Locating the strain along [001] under uniaxial stress at which SrSe (rock salt) attains a given uniaxial stress

The strain along [001] under uniaxial stress at which the uniaxial stress of SrSe (rock salt) attains -1.16 GPa, within 0.30 GPa, was located by means of PBE+D3(BJ) calculations in CP2K. Runs are available at -2.4, -1.2, +1.2 and +2.4 % and at no other settings.

The first run was performed at +2.4 % and gave 2.15 GPa.

The current result was too high, and given that more stretching needs more tensile stress, the appropriate next setting was +1.2 %. This run returned 1.15 GPa.

A straight line through the last two points reaches the target at about -1.6 %. The nearest available setting is -1.2 %, which gave -1.34 GPa.

The result is within the tolerance, and no further runs were needed. In total the search took three runs.